# Finding a crystal with a target surface energy among films with (11-20) faces

Out of 15 films with (11-20) faces, which has a surface energy of 2.30 J/m², within 0.05 J/m²? I computed candidates one after another with PBE in GPAW 26.7.0. Previous calculations provide the mean nearest-neighbour distance for each candidate, listed below.

| candidate | crystal structure | film | mean nearest-neighbour distance (Å) |
|---|---|---|---|
| Si3Ge4C(11-20) | P3m1 | 5.7 Å | 2.236 |
| MnB2(11-20) | P6/mmm | 6.0 Å | 1.867 |
| BeGeAsP(11-20) | R3m | 7.6 Å | 2.234 |
| Al2BiAs(11-20) | R3m | 4.3 Å | 2.511 |
| CrAgSe2(11-20) | R3m | 5.6 Å | 2.486 |
| Rb2SnF6(11-20) | P-3m1 | 9.3 Å | 2.184 |
| TaFeN2(11-20) | P-6m2 | 5.9 Å | 1.966 |
| CdHgTeSe(11-20) | R3m | 6.8 Å | 2.699 |
| In2Te3(11-20) | R-3m | 6.4 Å | 2.903 |
| ZnSiAsP(11-20) | R3m | 5.8 Å | 2.320 |
| LiInTe2(11-20) | P3m1 | 4.6 Å | 2.706 |
| GaSe(11-20) | NiAs type | 5.7 Å | 2.712 |
| Li4Mg2GaAu(11-20) | R3m | 6.9 Å | 2.745 |
| AlInSbP(11-20) | P3m1 | 6.4 Å | 2.513 |
| AlAs(11-20) | wurtzite | 10.1 Å | 2.456 |

Among films with (11-20) faces, those with a larger mean nearest-neighbour distance have mostly had a lower surface energy in earlier results. That guides which candidate to try. The first candidate is CdHgTeSe(11-20), with a surface energy of 0.18 J/m². Too low. A smaller mean nearest-neighbour distance should help, so the next candidate is MnB2(11-20), with a mean nearest-neighbour distance of 1.867 Å. It gives 2.31 J/m². It matches 2.30 J/m², which ends the search after two runs.